# Search for a target density among crystals that contain selenium

Which of 11 crystals that contain selenium has a density of 7.4 g/cm³, within 0.2 g/cm³? The density is calculated with rev-vdW-DF2 in VASP 6.6.1, one candidate at a time.

Each candidate's mean atomic mass is known beforehand and is given here.

| candidate | mean atomic mass (u) |
|---|---|
| Hf2TeSeS2 (P2/m) | 104.61 |
| BeSe (NiAs type) | 43.99 |
| ReWTe2Se2 (P3m1) | 130.53 |
| Zn3CrTl2Se4 (P-4m2) | 97.28 |
| InSe (C2/m) | 96.90 |
| CrSiSe3 (R-3) | 63.40 |
| ZrSnSe2S2 (P3m1) | 72.00 |
| ReSeS (P-3m1) | 99.08 |
| VW3Se8 (Imm2) | 102.85 |
| CdSnSe2 (P4mm) | 97.27 |
| Mo5Te4Se6 (P3m1) | 97.60 |

Since earlier results for crystals that contain selenium mostly pair a higher mean atomic mass with a higher density, the candidates are chosen accordingly.

1. We start with VW3Se8, which gives 8.4 g/cm³.
2. The value is too high, so we turn to InSe, whose mean atomic mass is lower at 96.90 u. Its result is 6.0 g/cm³.
3. Joining the last two results by a straight line gives about 100.37 u as the mean atomic mass for the target. ReSeS, with 99.08 u, is nearest among those left and gives 8.9 g/cm³.
4. Being above the target, this calls for a lower mean atomic mass. Zn3CrTl2Se4, at 97.28 u, gives 6.8 g/cm³.
5. Below the target, the search moves to a higher mean atomic mass and takes Mo5Te4Se6 (97.60 u). This gives 7.3 g/cm³.

This result lies within the tolerance, so this crystal is the one looked for.